The task is to find, among 12 crystals that contain carbon, a crystal with an elastic constant C44 of 142.67 GPa, to within 6.00 GPa, calculating one candidate at a time with PET-MAD-S 1.6 in UPET 0.3.1.

The earlier calculations give us the volume per atom of every candidate, as the table shows:

```
candidate  structure  volume per atom (Å³)
Nb2C       CdI2 type                 14.18
Ge9C             R3m                 20.66
Rb4Cd2CS2     P4/mmm                 30.06
TiRuC          P-62m                 11.03
TaNbC2        P4/mmm                 11.20
Zr3CN2        I4/mmm                 12.47
TaW2Mo2C5       P3m1                 10.69
Nb5CN4          R-3m                 10.99
Ca2Y2Bi2C      P-6m2                 30.16
MgSnCS           R3m                 20.53
Zr6CN3            R3                 14.71
Hf2Nb2VC5        R3m                 11.27
```

So, going by earlier results for crystals that contain carbon, a larger volume per atom mostly means a lower elastic constant C44, and that is how the candidate is chosen.

The first candidate is TaNbC2, with an elastic constant C44 of 86.14 GPa. We're below the target, so we pick TaW2Mo2C5, whose volume per atom of 10.69 Å³ is smaller. That gives 173.68 GPa. The value lies above the target. A crystal with a larger volume per atom should help, so TiRuC (11.03 Å³) is next, giving 141.01 GPa. That settles it: this crystal is the one we were looking for.